The target is a volume per atom of 22.69 Å³ for Ga3AlAs4 (Pm), within 0.07 Å³. The corresponding biaxial strain in the (001) plane is located by a sequence of PBEsol calculations in GPAW 26.7.0. The set of settings at which runs are possible is limited to -2, -1, 0, +1 and +2 %.

Starting at 0 %, the calculation returns 23.00 Å³. The current value is too high. It is known that stretching a crystal usually gives it more volume. The search therefore moves to -1 %, which yields 22.64 Å³. This value meets the target of 22.69 Å³ within the tolerance, and no further run is needed.